Here 14 crystals of space group Immm are screened for a volume per atom of 12.49 Å³, with a tolerance of 0.40 Å³, by calculating one candidate after the other with PET-MAD-S 1.6 in UPET 0.3.1. For all candidates the mean atomic mass is known in advance, as shown in the following table.

| candidate | mean atomic mass (u) |
|---|---|
| Al2Sn | 57.56 |
| HfTi4N5 | 44.00 |
| YAl4N5 | 26.69 |
| TaNb2C3 | 67.13 |
| ZrHf4C5 | 86.52 |
| Zn3Se2S | 64.36 |
| TiV2C3 | 30.96 |
| ZrSiGe2O8 | 32.71 |
| Hf3Si4N7 | 53.28 |
| Ta3Mo2C5 | 79.48 |
| VMo3 | 84.70 |
| SiGe2SnO8 | 35.00 |
| Sc3CoC4 | 30.23 |
| Y3SeS2 | 68.30 |

For crystals of space group Immm, earlier results show that the volume per atom is mostly larger where the mean atomic mass is higher, so the search follows that trend. Starting with Sc3CoC4, the calculation gives 11.01 Å³. As the result lies below the target, the search continues with SiGe2SnO8, where the mean atomic mass is higher at 35.00 u, and obtains 9.65 Å³. For SiGe2SnO8 the value went the wrong way despite the rule of thumb, which shows that the mean atomic mass alone does not decide the outcome. Even so, the search goes on. Being too low, this calls for a candidate with a mean atomic mass that is higher. Hf3Si4N7, at 53.28 u, gives 9.81 Å³. Being too low, this calls for a candidate with a mean atomic mass that is higher. TaNb2C3, at 67.13 u, gives 11.28 Å³. The last two results, joined by a straight line, suggest a mean atomic mass of about 78.53 u. That makes Ta3Mo2C5 the next choice, with 79.48 u, and it returns 10.80 Å³. The result for Ta3Mo2C5 moved away from the target, against the rule of thumb, so the mean atomic mass is evidently not all that matters. The search continues regardless. As the result lies below the target, the search continues with ZrHf4C5, where the mean atomic mass is higher at 86.52 u, and obtains 12.63 Å³. This is the one we were after, which ends the search after six runs.